At which biaxial strain in the (0001) plane does the density of Ge2SnPbTe5 (P3m1) come to 6.672 g/cm³, within 0.006 g/cm³? Calculations with rev-vdW-DF2 in VASP answer this. The data set covers 0, +1, +2 and +3 % and no intermediate settings.

The search opens with a run at 0 %, which gives 6.763 g/cm³. The value so far is too high. Since stretching a crystal usually lowers its density, the next run uses +2 %, which gives 6.672 g/cm³. Since this lies within the tolerance of the target, no further runs are needed.